Our goal is an effective electron mass of 0.48 mₑ, within 0.02 mₑ, among 11 crystals that contain antimony. We run rSCAN in VASP 6.6.1 on one candidate at a time.

Earlier calculations give the band gap for each of the candidates, as listed below.

\begin{tabular}{lrr}
\hline
candidate & structure & band gap (eV) \\
\hline
LiSbTe2 & R-3m & 1.0 \\
Rb2NbSbO6 & Fm-3m & 2.5 \\
Ag6SbPS6 & R3 & 1.3 \\
Al3InSbP3 & Pmm2 & 1.2 \\
Al2GaInSb4 & R3m & 0.4 \\
Al2SbAs & P-4m2 & 1.0 \\
AlSbO4 & P3\_221 & 3.4 \\
GaAlSb2 & P-4m2 & 0.7 \\
Li2BiSbO6 & R3 & 2.2 \\
Ta2Fe2BiSb & P-4m2 & 1.1 \\
Na3Sb & P6\_3/mmc & 0.9 \\
\hline
\end{tabular}

Earlier results for crystals that contain antimony show that those with a larger band gap mostly have a larger effective electron mass. We use this to guide the choice.

First we calculate GaAlSb2 and get 0.13 mₑ.

The value is below the target, so we go to a larger band gap. Rb2NbSbO6, with 2.5 eV, gives 0.33 mₑ.

We are below the target. The next crystal, AlSbO4, has a larger band gap (3.4 eV) and gives 0.49 mₑ.

This is the one we were looking for, found after three runs.